## Screening of crystals of two elements by density

From a set of 9 crystals of two elements, a crystal with a density of 2.9 g/cm³, allowing a deviation of 0.2 g/cm³, is to be found. Each candidate is calculated individually in SIESTA 5.4.2 at the vdW-DF-cx level. Known values of the mean atomic mass for the candidates are collected in the table below.

```
candidate    structure  mean atomic mass (u)
PtGe         NiAs type                 133.9
ScGa3       Cu3Au type                  63.5
MgCl2        CdI2 type                  31.7
SrF2          fluorite                  41.9
GaS          NiAs type                  50.9
Si3Sn             P3m1                  50.7
MgSe       zinc blende                  51.6
TiCl4             P2/c                  37.9
Nb3Zn             Pmm2                  86.0
```

The choice of candidates is guided by earlier results for crystals of two elements, in which a higher mean atomic mass mostly goes with a higher density.

The calculation of SrF2 is carried out first and gives 4.3 g/cm³.

A lower mean atomic mass is sought in the next candidate because the last result lies above the target. This leads to MgCl2, with 31.7 u, which gives 2.3 g/cm³.

Drawing a straight line through the last two points, the target should sit near a mean atomic mass of 34.8 u. TiCl4 is nearest among those left, with 37.9 u, and comes out at 2.6 g/cm³.

The search was concluded without a match after three runs. Based on the results obtained and the rule used to guide the search, the sought crystal is expected to have a mean atomic mass between 37.9 u and 41.9 u, but none of the untried candidates falls within this range. The closest result was obtained for TiCl4, with 2.6 g/cm³.